### The mean nearest-neighbour distance of TiNbN2 (C2/m) as a function of strain along [100] under uniaxial stress: search for the target value

The strain along [100] under uniaxial stress at which the mean nearest-neighbour distance of TiNbN2 (C2/m) reaches 2.1085 Å within 0.0010 Å is sought. It is determined by LDA calculations with the unnamed plane-wave code. Only -1.6, -0.8, 0, +0.8 and +1.6 % are supported as settings for new runs.

The first run, at +0.8 %, gives 2.1204 Å. It is known that stretching a crystal usually moves its atoms apart. With the current value too high, 0 % was therefore chosen next, and 2.1149 Å was obtained. A straight line through the last two runs reaches the target at about -0.93 %. The nearest available setting is -0.8 %, which gives 2.1089 Å. Since the target is reached within the tolerance, the search is complete.

Listed below are all of the runs mentioned, in the order in which they were performed.

<table>
<tr><th>strain (%)</th><th>mean nearest-neighbour distance (Å)</th></tr>
<tr><td>0.8</td><td>2.1204</td></tr>
<tr><td>0</td><td>2.1149</td></tr>
<tr><td>-0.8</td><td>2.1089</td></tr>
</table>